Calculations with PET-OMAD-S in UPET were used to determine the share of C replaced by Ge for which SiC (zinc blende) reaches a volume per atom of 11.41 Å³, within 0.50 Å³. Calculations are available only at 0, 25, 50, 75 and 100 %, so the answer is limited to these settings.

A first calculation at 0 % yields 10.34 Å³.

With the first run at an extreme setting giving too low a value, there was only one way to go, and 25 % was run next, giving 12.65 Å³. Since the target of 11.41 Å³ lies between the results for 0 % and 25 %, which are neighbours among the available settings, and neither is within the tolerance, the search finds no suitable setting. The best is 0 % with 10.34 Å³. A straight line through both results meets the target near 12 %.